**Screening crystals of space group C2 for a given effective hole mass**

The aim is to find, among 14 crystals of space group C2, one with an effective hole mass of 1.979 mₑ, within 0.100 mₑ. Candidates are calculated one after the other with r2SCAN in the unnamed code.

Each candidate has a minimum direct gap from earlier calculations. These are listed below.

| candidate | minimum direct gap (eV) |
|---|---|
| Mg2Cd2HgTeSe4 | 1.41 |
| Ga2Cu2Se3S | 0.74 |
| Na3LiNb4O12 | 4.33 |
| Li2In2SeS3 | 2.50 |
| LuInSi2O7 | 4.23 |
| ZnAu2SiSe2S2 | 1.22 |
| LaYTa2O8 | 4.77 |
| GeC2O6 | 5.74 |
| Cd3Cu2Sn3O8 | 0.95 |
| ZnAg2SiSe2S2 | 1.38 |
| Zn6TeS5 | 2.18 |
| Al2In2S5O | 1.22 |
| ZnCu2SiSe2S2 | 1.24 |
| Cd2Ge2AsP3 | 0.95 |

The choice of the next candidate follows a trend from earlier results for crystals of space group C2: where the minimum direct gap is larger, the effective hole mass is mostly larger as well. For Li2In2SeS3, the first candidate, the effective hole mass is 0.622 mₑ. The value is too low. The candidate LaYTa2O8 has a larger minimum direct gap, 4.77 eV, and its result is 1.962 mₑ. This crystal is the one sought, and the search stops after two runs.